One candidate at a time, the mean nearest-neighbour distance of 14 crystals of space group C2/m is calculated with PBE in VASP until one lies within 0.05 Å of 2.51 Å.

Known in advance, the mean atomic mass of the candidates is shown below.

| candidate | mean atomic mass (u) |
|---|---|
| InAgSb2 | 117 |
| Co3Ni2Si10 | 38 |
| Nb4SiCN2 | 55 |
| CsLuS2O8 | 42 |
| FeWB8 | 33 |
| Ni5Pd | 67 |
| Pb6SeS5 | 124 |
| MnCrB8 | 19 |
| Ta2NiSnO8 | 56 |
| Mn3FeTe4 | 91 |
| Sr2MgB2O6 | 29 |
| Mg2PdPt | 88 |
| Pb7SeS6 | 123 |
| Al4Cu | 34 |

In earlier results for crystals of space group C2/m, the mean nearest-neighbour distance is mostly larger where the mean atomic mass is higher. This is used to choose the next candidate.

The first candidate is InAgSb2, with a mean nearest-neighbour distance of 3.03 Å.

Since the result is above the target, the next candidate has a lower mean atomic mass. The choice is Mg2PdPt (88 u), which gives 2.72 Å.

According to a straight line through the last two points, a mean atomic mass of about 68 u should meet the target. The closest remaining choice, Ni5Pd at 67 u, gives 2.49 Å.

That value lies close enough to 2.51 Å, and this crystal ends the search after three runs.